**Which of the crystals that contain palladium has the maximum atomic spin moment we want**

Which of 10 crystals that contain palladium has a maximum atomic spin moment of 3.79 μB, to within 0.07 μB? To find out, the maximum atomic spin moment is calculated for one candidate at a time with PBE in GPAW. Here are the candidates alongside their density of states near the Fermi level, as found in earlier calculations.

```
candidate              DOS within 0.2 eV of the Fermi level (states/eV per atom)
CoNiPd (P-6m2)                                                               1.3
Fe3Pd2Pt (P4/mmm)                                                            0.7
Co2Pd (I4/mmm)                                                               0.9
CoNi2Pd (I4/mmm)                                                             1.3
MnFe2Pd3 (P4/mmm)                                                            0.7
Co2NiPd (Pmm2)                                                               1.0
MnPdSb (half-Heusler)                                                        0.3
MnCoPd2 (Pmmm)                                                               0.8
Fe2Co2NiPd3 (P2/m)                                                           0.9
Mn2CoPd (P4/mmm)                                                             0.5
```

Previous results for crystals that contain palladium suggest a useful rule: where the density of states near the Fermi level is higher, the maximum atomic spin moment is mostly smaller. The search makes use of this.

The search opens with Fe3Pd2Pt, and the result is 2.94 μB. Since the value is below the target, a crystal with a lower density of states near the Fermi level comes next. MnPdSb, whose density of states near the Fermi level is 0.3 states/eV per atom, yields 3.83 μB. The search ends with MnPdSb, which gives 3.83 μB and so meets the target, after two runs.